Which share of Ni replaced by Pt yields the wanted density of states near the Fermi level in Hf2CoNi3Si4 (Cm)

Which share of Ni replaced by Pt gives Hf2CoNi3Si4 (Cm) a density of states near the Fermi level of 0.62 states/eV per atom? A deviation of up to 0.01 states/eV per atom is accepted. The density of states near the Fermi level is calculated with PBE in VASP. All crystal structures had been relaxed with PBEsol before these calculations. Calculations can be done for 0, 33.3, 66.7 and 100 % and for no other setting.

At 66.7 %, the result is 0.56 states/eV per atom.

This is too low. With a single run the direction is unknown, so we test 0 % and get 0.61 states/eV per atom.

This is within the tolerance. The search ends.